The density of states near the Fermi level of crystals of space group Cmcm and the search for a wanted value

This section searches 8 crystals of space group Cmcm for one with a density of states near the Fermi level of 0.29 states/eV per atom, to within 0.01 states/eV per atom. Candidates are calculated one at a time with AM05 in VASP 6.6.1.

The mean atomic mass of every candidate is already known and is listed in the following table.

```
candidate  mean atomic mass (u)
NiB                       34.75
Pd                       106.42
Cu2Pt                    107.39
AlCu2                     51.36
NiCu2                     61.93
TiCu2                     58.32
Al2Ru                     51.68
Re3B                     142.36
```

For crystals of space group Cmcm, it is known from earlier results that the mean atomic mass and the density of states near the Fermi level mostly rise together: those with a higher mean atomic mass tend to have a higher density of states near the Fermi level. This served as a guide in choosing.

Starting with Cu2Pt, the calculated density of states near the Fermi level is 0.31 states/eV per atom.

With the result too high, Pd is chosen next for its lower mean atomic mass of 106.42 u. It gives 1.64 states/eV per atom.

For Pd, the value moved away from the target rather than towards it. The mean atomic mass therefore does not determine the outcome on its own, and the search goes on. Since the result lies above the target, the next candidate should have a lower mean atomic mass. This is NiB, with 34.75 u, and its calculation gives 0.28 states/eV per atom.

This crystal therefore meets the target of 0.29 states/eV per atom, and no further candidates need to be examined.